The minimum direct gap of Si3Ge3N8 (Imm2) should come to 2.031 eV, within 0.005 eV. Calculations in GPAW with PBE show at which strain along [100] under uniaxial stress this happens. Runs are possible only at 0, +0.75, +1.5 and +2.25 %.

The first try uses 0 % and yields 2.104 eV.

The first run sits at an end of the available range, and its value is too high. This leaves settings on one side only. The next run uses +1.5 % and gives 2.031 eV. The value falls within the tolerance. No further run is needed.